Tuning the density of Ba2TiTaO6 (P4/mmm) through the biaxial strain in the (001) plane

To find the biaxial strain in the (001) plane at which Ba2TiTaO6 (P4/mmm) has a density of 7.41 g/cm³, within 0.02 g/cm³, a series of PBE+rVV10L calculations was run in VASP. Runs can be performed at -3, -2, -1 and 0 %, and at no settings in between.

The search begins at 0 %, with a result of 7.35 g/cm³. At this point the result is too low. It is known that stretching a crystal usually lowers its density. This points the search toward -1 %, where the value is 7.45 g/cm³. Both neighbouring settings, -1 % and 0 %, miss the tolerance, although the target of 7.41 g/cm³ lies between their results. The search therefore reports -1 % as the closest, with 7.45 g/cm³. Interpolating linearly between the two results gives an estimate of about -0.6 %.